Calculations with the unnamed code at the PBE+D3(BJ) level are employed to determine the biaxial strain in the plane normal to [001] at which the shortest interatomic distance of BN (P6_3/mmc) equals 1.490 Å within 0.002 Å. In practice this question can only be addressed at 0, +0.6, +1.8, +2.4 and +3 %, since these are the only settings at which runs are possible.

At 0 %, the initial calculation yields 1.447 Å. The result so far was too low, and since stretching a crystal usually moves its atoms apart, the next run used +1.8 %, which gave 1.473 Å.

Drawing a straight line through the last two points suggests roughly +2.98 %, so the run is made at the nearest setting, +3 %, which yields 1.491 Å. As this result falls within the tolerance around the target of 1.490 Å, the search stopped at this point.